The aim is to find the biaxial strain in the (0001) plane at which SnSe2 (CdI2 type) has a strain normal to the plane of 1.573 %, to within 0.300 %. The runs use PBE+D3(BJ) in GPAW. Only a fixed set of settings can be run here: -3, -1.5, +1.5 and +3 %.

The first run, at +3 %, gives -3.933 %. The value so far is too low. Since a crystal that is stretched in a plane usually gets thinner across it, the next setting to try is -1.5 %. It gives 1.581 %. Close enough to the target of 1.573 %. The search ends after two runs.